For H3C4S2NO (P-1), we seek the pressure giving an effective electron mass of 0.788 mₑ, with a tolerance of 0.008 mₑ, from rVV10 calculations carried out in VASP 6.6.1. Calculations are available only at 0, 0.5, 1 and 1.5 GPa.

We begin at 0 GPa, which gives 0.932 mₑ.

At the extreme setting the first result was too high, which leaves settings on one side only. The next run, at 0.5 GPa, gave 0.857 mₑ.

From the last two runs, a linear estimate puts the target at about 0.96 GPa. The closest available setting is 1 GPa, which gives 0.808 mₑ.

The last step moved in the right direction but not far enough, so the next run is at 1.5 GPa, further on. It gives 0.769 mₑ.

The target of 0.788 mₑ lies between the results for 1 GPa and 1.5 GPa, which are neighbouring settings, but neither is within the tolerance. The closer one is 1.5 GPa, with 0.769 mₑ. Linear interpolation between the two reaches the target at about 1.26 GPa.